The task is to find, among 10 crystals that contain palladium, one with an effective electron mass of 0.439 mₑ within 0.030 mₑ. Candidates are calculated one by one with r2SCAN in the unnamed plane-wave code. The table gives the band gap of the candidates, known from earlier calculations.

```
candidate       structure  band gap (eV)
Li2PdS2              Immm           0.86
BaPdS3           P6_3/mmc           0.32
ThPdSn       half-Heusler           0.43
Ti4Pd3PtGe4         P-43m           0.72
Sc2PdPtSb2          P-4m2           0.34
BaPdO3           P6_3/mmc           1.79
K2PdCl4            P4/mmm           1.72
KYPdO3               Imm2           1.12
Hf4PdPt3Ge4         P-43m           1.01
Zr4PdPt3Ge4         P-43m           1.08
```

For crystals that contain palladium, earlier results link a larger band gap to a larger effective electron mass in most cases. The choice of the next candidate follows this trend.

For the first candidate, Ti4Pd3PtGe4, the effective electron mass comes out as 1.042 mₑ. To lower the result, a crystal with a smaller band gap is taken: BaPdS3 (0.32 eV). Its result is 0.446 mₑ. The result lies within the tolerance, so this crystal is the one sought. The search took two runs.